We run VASP 6.6.1 with PBE on Ti3Nb2VN6 (Amm2) and change the biaxial strain in the (001) plane until the volume per atom lands on 9.62 Å³, within 0.03 Å³. Here the calculations cover -1.5, 0, +1.5 and +3 % and no other settings.

Running first at 0 %, we get 9.83 Å³. Right now we are too high. Here the physics helps: stretching a crystal usually gives it more volume. That points us to -1.5 %, which gives 9.62 Å³. This one lands close enough to 9.62 Å³, inside the tolerance, and the search ends.